This entry records a search for the strain along [111] under uniaxial stress at which AlCu3 (Fm-3m) has a volume per atom of 12.00 Å³, to within 0.01 Å³. All runs use MS1 in VASP. Calculations could be carried out only at the following settings: -0.5, 0, +0.5 and +1 %.

The series began at 0 %, with a result of 11.96 Å³.

It is known that stretching a crystal usually gives it more volume. As the present value is too low, the search moved to +0.5 %, which gave 12.00 Å³. The result agrees with the target of 12.00 Å³ within the tolerance, so no further runs are needed. The search took two runs.